For TiSiO4 (C2), the volume per atom is to be brought to 18.68 Å³, within 0.02 Å³, by varying the biaxial strain in the (100) plane. Calculations with rigid-ion Morse in LAMMPS supply the values. No setting other than 0, +0.5, +1 and +1.5 % is available for a run.

At 0 %, the starting point, the result is 18.21 Å³. It is established that stretching a crystal usually gives it more volume. With the value so far too low, the search continues at +1 %. The result is 18.53 Å³. A linear estimate from the last two results puts the target near +1.47 %. The closest setting available, +1.5 %, gives 18.68 Å³. The target was 18.68 Å³. This result is within the tolerance, so no further run is needed.